# Searching crystals of three elements for a given density

To find which of 13 crystals of three elements reaches a density of 7.8 g/cm³ (within 0.2 g/cm³), I calculated candidates one after the other using PBE+D3(BJ) in SIESTA.

The mean atomic mass was already known for every candidate, as listed below.

```
candidate  structure  mean atomic mass (u)
Zn5CdS6         P3m1                 52.64
Hg2TeSe        P-4m2                151.94
ZnCdO2           R3m                 52.45
AlGa3Sb4        Amm2                 90.40
Na6BiAs        P-6m2                 52.73
MgZn3O4           Cm                 35.56
Mg7ZnO8         P2/m                 22.72
RbK5Cl6         C2/m                 41.14
Al8SbP7           Cm                 34.65
GaB2P3        Cmc2_1                 30.71
Si2GeO6         C222                 24.98
BiSbSe3          R3m                113.53
ZnSnN2          R-3m                 53.03
```

To choose, I relied on what earlier results show for crystals of three elements: where the mean atomic mass is higher, the density is mostly higher too.

I started with AlGa3Sb4, which gave 5.1 g/cm³. Too low, so I picked Hg2TeSe, whose mean atomic mass of 151.94 u is higher. Its result was 7.8 g/cm³. That matches the target of 7.8 g/cm³, so the search among the crystals ended here after two runs.